This memo describes a search among 13 sheets that contain sulfur for one with an ionisation energy of 7.324 eV, within 0.090 eV. Candidates are calculated one by one with HSE06+D3 in VASP 6.6.1.

The table below lists the band gap of each candidate, as known from earlier calculations.

```
candidate,form,band gap (eV)
SiS,2 layers,0.979
SbS2,4 layers,1.716
InS,3 layers,2.058
PdPt3S8,2 layers,1.469
SnS2,2 layers,2.450
Hf2TiSe4S2,single layer,0.954
As2Te2S,"parallel, Te over Te",1.190
WMoS4,single layer,2.321
SiS2,3 layers,2.267
ZrHf4S10,2 layers,1.992
ZrS3,single layer,2.033
V2Pd3S8,3 layers,2.277
InSbS,2 layers,2.175
```

Previous results for sheets that contain sulfur suggest that a larger band gap is mostly accompanied by a higher ionisation energy. The next candidate is chosen on this basis.

1. For As2Te2S, the first candidate, the calculated ionisation energy is 5.020 eV.
2. The result lies below the target, so SnS2 is taken next because of its larger band gap of 2.450 eV. It gives 7.382 eV.

This is the crystal that was sought, and the search ends.